# Finding the strain along [1-100] under uniaxial stress at which Ga2TeSe (P-3m1) reaches a given uniaxial stress

Consider Ga2TeSe (P-3m1). Calculations with MACE-MPA-0+D3(BJ) in MACE are used to find the strain along [1-100] under uniaxial stress at which its uniaxial stress equals -0.5 GPa, to within 0.1 GPa. We are restricted to the settings -1.5, -0.75, +0.75 and +1.5 %, and no other runs can be performed.

We begin at -1.5 % and obtain -0.9 GPa. At this stage the value is too low. It is known that more stretching needs more tensile stress, and so the setting +0.75 % should bring the value closer to the target. The run gives 0.5 GPa. From a linear estimate through the last two runs, the target should lie near -0.86 %. The closest setting on offer is -0.75 %, which gives -0.5 GPa. The result lies within the tolerance, and the search for -0.5 GPa is complete after three runs.